**Finding the biaxial strain in the (001) plane at which ZrHfO4 (P-4m2) reaches a given minimum direct gap**

Calculations with HSE06@PBE in GPAW are used to find the biaxial strain in the (001) plane that brings the minimum direct gap of ZrHfO4 (P-4m2) to 6.328 eV, within 0.020 eV. Before these calculations, the structures had been relaxed with PBEsol. Calculations are available only at the following settings: 0, +0.5, +1 and +1.5 %.

At +1.5 %, the first run yields 6.099 eV. A value that is too low at an extreme setting leaves one direction open. The search moves to +0.5 %, which gives 6.333 eV. The result meets the target of 6.328 eV within the tolerance, so no further run is needed. The search took two runs. Exactly 6.328 eV would follow at about +0.521 %, by interpolation between the runs.